The question is at which biaxial strain in the (001) plane the volume per atom of ScN (rock salt) reaches 11.41 Å³, within 0.02 Å³. I answered it with CHGNet 0.3.0 calculations in the chgnet package. For reference, the setup only allows runs at -3.6, -2.4, -1.2 and 0 %.

At 0 %, the first calculation comes out at 11.56 Å³.

As the value is too high and stretching a crystal usually gives it more volume, the search shifts to -2.4 %. That run gave 11.24 Å³.

The linear estimate from the last two runs is about -1.1 %. I used the nearest available setting, -1.2 %, and got 11.42 Å³.

That sits within the tolerance of the target, so no further runs are needed. Total: three runs.